For AlGaIn2O6 (R3), the biaxial strain in the (0001) plane is sought that gives a volume per atom of 10.89 Å³, with a tolerance of 0.03 Å³. All runs use PET-OMat-S in UPET. The available settings are limited to -2, -1, 0, +1 and +2 %, and each run uses one of these.

Starting at 0 %, the calculation yields 11.04 Å³.

At this stage the result is too high, and stretching a crystal usually gives it more volume. Setting −1 % is therefore run next. It gives 10.90 Å³. That lies within the tolerance, and no further runs are needed.